Screening films that contain oxygen by ionisation energy

Among 10 films that contain oxygen, the task is to find one with an ionisation energy of 4.18 eV, within 0.10 eV. Candidates were run with PBEsol in CP2K, one by one. Structures were relaxed with r2SCAN first, and the properties were then calculated on those fixed structures with a different method.

Below, each candidate is listed with its band gap as found in earlier calculations.

| candidate | crystal structure | film | band gap (eV) |
|---|---|---|---|
| YNbO4(001) | P2/c | 5.3 Å | 4.06 |
| BaMgC2O6(11-20) | R-3m | 10.1 Å | 3.79 |
| SiO2(001) | C2/c | 10.3 Å | 1.93 |
| Hf2N2O(100) | C2/m | 4.4 Å | 1.66 |
| KLaTiO4(100) | P4/nmm | 7.6 Å | 2.96 |
| LiNbO3(11-20) | R3c | 10.3 Å | 3.17 |
| Bi2TeO2(101) | I4/mmm | 7.6 Å | 0.92 |
| CaMoO4(001) | I4_1/a | 8.5 Å | 3.32 |
| ScNbO4(001) | P2/c | 7.6 Å | 2.74 |
| In2O3(0001) | R-3c | 4.8 Å | 1.14 |

Among films that contain oxygen, a larger band gap has mostly gone with a higher ionisation energy in earlier results, and the search uses this.

Starting with In2O3(0001), the calculated ionisation energy is 5.63 eV. That is too high, so a crystal with a smaller band gap comes next: Bi2TeO2(101), with a band gap of 0.92 eV. It gives 4.20 eV. That matches the target of 4.18 eV, and the search ends with this crystal.